The aim is to identify, among 16 crystals of the CsCl type, a crystal whose volume per atom is 11.2 Å³ within 0.9 Å³. Candidates are calculated sequentially with PBE, using the unnamed code. For each candidate, the mean atomic mass is known in advance. The values are as follows.

```
candidate  mean atomic mass (u)
BN                         12.4
SrCr                       69.8
NaF                        21.0
NiGe                       65.7
BiSb                      165.4
CO                         14.0
SnSe                       98.8
LiF                        13.0
SrTi                       67.7
CuF                        41.3
NaBe                       16.0
TlCl                      119.9
KF                         29.0
NiSb                       90.2
RhOs                      146.6
CaO                        28.0
```

For crystals of the CsCl type, earlier results indicate that the volume per atom is mostly larger where the mean atomic mass is higher. This trend is used to select the next candidate. For the first candidate, CO, the volume per atom comes out as 7.8 Å³. This is below the target, so a crystal with a higher mean atomic mass is taken next: KF, with a mean atomic mass of 29.0 u. It gives 17.3 Å³. Joining the two latest results by a straight line gives a mean atomic mass of roughly 19.4 u for the target. Among those left, NaF, with 21.0 u, lies nearest. Its result is 11.8 Å³. The value is within the tolerance of the target, so this is the crystal that was looked for, and three runs were needed.